Finding the biaxial strain in the (0001) plane at which Si7SnC8 (P3m1) reaches a target in-plane stress

In this exercise, we look for the biaxial strain in the (0001) plane at which Si7SnC8 (P3m1) has an in-plane stress of 5.5 GPa, to within 1.0 GPa. The calculations use PET-MAD-S 1.6 in UPET 0.3.1. You can only run the calculation at the following settings: -2.4, -1.2, +1.2 and +2.4 %.

The first run, at -1.2 %, gives -6.3 GPa.

At this point the result is too low, and more stretching needs more tensile stress. The search therefore continues with +2.4 %, which yields 11.5 GPa.

The linear estimate from the last two runs is about +1.2 %. Of the available settings, +1.2 % is nearest. It gives 6.0 GPa.

We are within the tolerance now, so the search stops here after three runs.